To find the share of Ge replaced by Si giving NdMn6Ge6 (P6/mmm) a lattice parameter c of 8.26 Å (tolerance 0.01 Å), a series of MACE-MPA-0 calculations was carried out in MACE. Runs can be carried out at 0, 16.7, 50, 83.3 and 100 %, and nowhere in between.

At 83.3 %, the first calculation gives 8.02 Å. This is too low, and a single run does not show which way to move, so a second run is made at 50 %. It gives 8.13 Å. A linear estimate from the last two runs puts the target at roughly 11 %. The closest setting available is 16.7 %, and it gives 8.20 Å. This moved towards the target but fell short. A run further on, at 0 %, gives 8.26 Å. This lies within the tolerance, so the search ends here.